**Effective hole mass of In4Se3S (P3m1) as a function of biaxial strain in the (0001) plane**

At which biaxial strain in the (0001) plane does the effective hole mass of In4Se3S (P3m1) reach 0.125 mₑ, within 0.004 mₑ? We answer this with PBE+D3(BJ) calculations in GPAW 26.7.0. Calculations are available only at -1.5, -0.75, 0 and +0.75 %.

The run at -0.75 % returns 0.189 mₑ. The result lies above the target. To find the direction, we calculate at 0 % and obtain 0.158 mₑ. A linear estimate from the last two runs points to about +0.80 %. We run the nearest setting, +0.75 %, and obtain 0.126 mₑ. After three runs, the result at +0.75 %, 0.126 mₑ, matches the target.

The following table collects all runs above, in order of execution.

| strain (%) | hole mass (mₑ) |
|---|---|
| -0.75 | 0.189 |
| 0 | 0.158 |
| 0.75 | 0.126 |